We require the biaxial strain in its plane that brings the minimum direct gap of Sc2PICl2 (single layer) to 1.145 eV (tolerance 0.030 eV). Runs were made with GPAW 26.7.0 at the PBEsol level. For this study, calculations are possible at -3, -1.5, 0, +1.5 and +3 % and at no other setting.

The initial run was made at +3 % and gave 1.289 eV. Because the first setting was at the edge of the range and its value was too high, the remaining settings all lie in one direction. 0 % follows and returns 0.981 eV. The last two runs, joined by a straight line, point to about +1.6 %. The run at +1.5 %, the nearest available, gives 1.148 eV. This meets the target of 1.145 eV within tolerance. The search is complete after three runs.